At which share of B replaced by Al does the in-plane Young's modulus of BN (single layer) come to 168.45 N/m, within 7.00 N/m? We answer this with PBE calculations in VASP 6.6.1. Runs are available at 0, 25, 50, 75 and 100 % and at no other setting.

The first run, at 25 %, gives 182.32 N/m. This is too high, and one run does not show which way to go, so we try 50 % next. It gives 149.00 N/m. No available setting meets the tolerance. The neighbouring settings 25 % and 50 % bracket the target of 168.45 N/m, yet both miss it. Of the two, 25 % comes closest at 182.32 N/m. Linear interpolation places the target at about 35 %.